Finding the biaxial strain in the (0001) plane that gives ZnSe (wurtzite) a chosen minimum direct gap

For ZnSe (wurtzite), what biaxial strain in the (0001) plane gives a minimum direct gap of 2.254 eV within 0.010 eV? Calculations with GLLB-SC, done in GPAW 26.7.0, will tell us. Keep in mind that a different method, PBEsol, was used to relax the crystal structures before these calculations were done. The available settings are 0, +1, +2 and +3 %. Any answer therefore has to be one of these values.

Our first calculation is at 0 %. The result is 2.413 eV.

With the starting setting at one extreme and its result too high, the remaining options all lay in one direction. Following that direction, +2 % was run next and gave 2.255 eV.

That is close enough to the target of 2.254 eV, and no further runs were needed. In total the search took two runs.